Searching point defects in crystals that contain selenium for a target maximum gap near the Fermi level

The maximum gap near the Fermi level of 11 point defects in crystals that contain selenium is calculated one by one with PBE+D3(BJ) in Quantum ESPRESSO until one comes within 0.02 eV of 0.48 eV.

The following table lists the distance to the site's neighbours of each candidate, taken from earlier calculations.

```
candidate    crystal structure                      defect  mean distance to neighbours (Å)
GaInSe2                    R3m  Te-doped, cell of 28 atoms                             2.80
In4Se3S                   P3m1  Zn-doped, cell of 32 atoms                             2.46
In4Te2SeS                 P3m1  Sb-doped, cell of 32 atoms                             2.79
In2SeS                     R3m                      25% Cl                             2.73
Sn2Se3S                   P2/m  Cl-doped, cell of 24 atoms                             2.81
Sb2TeSe2                  R-3m  Pb-doped, cell of 35 atoms                             3.10
Bi2TeSe2                  R-3m                      25% As                             2.82
Bi3Te2Se                  P3m1                       25% S                             2.82
GaTlTeSe                 P-6m2  Sn-doped, cell of 32 atoms                             2.81
Bi2Sb2Se3S3                 Pm                     16.7% P                             2.67
SeO2                    Pmc2_1   P-doped, cell of 24 atoms                             2.29
```

Since earlier results for point defects in crystals that contain selenium show that those with a larger distance to the site's neighbours mostly have a smaller maximum gap near the Fermi level, the distance to the site's neighbours of each candidate offered a guide to where its maximum gap near the Fermi level would lie. Sn-doped GaTlTeSe is calculated first. Its maximum gap near the Fermi level is 0.27 eV. The result lies below the target. The next candidate therefore has a smaller distance to the site's neighbours: Bi2Sb2Se3S3 with 16.7% P, at 2.67 Å, which gives 0.79 eV. A straight line through the last two results puts the target at a distance to the site's neighbours of about 2.75 Å. Of the candidates left, In2SeS with 25% Cl comes nearest (2.73 Å), and it gives 0.48 eV. This is the crystal sought, since its result meets the target of 0.48 eV.